For CdTe (zinc blende), we seek the share of Te replaced by Se at which the lattice parameter a equals 6.15 Å within 0.02 Å, using PBE+D3(BJ) calculations in CP2K 2026.2. For reference, the available settings are 0, 25, 50, 75 and 100 %, and no others.

The first run, at 25 %, gives 6.45 Å. With the value too high and only one point so far, we add a run at 50 %, which gives 6.35 Å.

A linear estimate from the last two runs puts the target near 100 %. The closest setting that can be used is 100 %, and it gives 6.14 Å. This lies within the tolerance, so the search ends after three runs.